The aim is to find the biaxial strain in the (001) plane at which ZnCdO2 (Cm) has a strain normal to the plane of -1.80 % to within 0.20 %. Each run is a CHGNet 0.3.0 calculation in the chgnet package. No settings other than -1.5, -0.75, +0.75 and +1.5 % can be run.

Starting from +0.75 % gives -0.88 %.
Because a crystal that is stretched in a plane usually gets thinner across it, a value that is too high points to +1.5 % as the next setting. That run gives -1.76 %.
The tolerance is met, and the search concludes.